### The minimum direct gap across crystals of four elements: looking for a given value

This section searches 10 crystals of four elements for one with a minimum direct gap of 1.4 eV. A deviation of 0.1 eV is allowed. Each candidate is calculated separately with r2SCAN+rVV10 in VASP 6.6.1. The table below lists the volume per atom of each candidate. These values come from earlier calculations.

```
candidate           volume per atom (Å³)
BaTi2PbO6 (Amm2)                  12.614
Pb4Bi4Te5Se5 (Pm)                 31.768
LiTlGeF6 (F-43m)                  13.885
Sn3Bi6Te11Se (Cm)                 33.754
ZnCd3Se2S2 (Cm)                   25.247
AlGaIn2As4 (P-42m)                25.273
GeAs4Te6S (P-3m1)                 26.804
YScInN3 (Imm2)                    12.881
Mg2TiSiO6 (R3)                     9.394
K2NaRhF6 (Fm-3m)                  14.147
```

Among crystals of four elements, a larger volume per atom mostly goes with a smaller minimum direct gap. This is known from earlier results. It helps us choose the next candidate.

For the first run, I chose Pb4Bi4Te5Se5. Its calculated minimum direct gap is 0.9 eV. The result falls short of the target. The next crystal needs a smaller volume per atom. GeAs4Te6S fits this with 26.804 Å³. Its result is 0.4 eV. The result for GeAs4Te6S is further from the target than before. The rule of thumb predicted the opposite. So the volume per atom does not explain everything. The search continues from here. Since the value is too low, the search moves to a smaller volume per atom. The next candidate is ZnCd3Se2S2, with 25.247 Å³. It gives 1.4 eV. The search ends with ZnCd3Se2S2. Its value of 1.4 eV meets the target.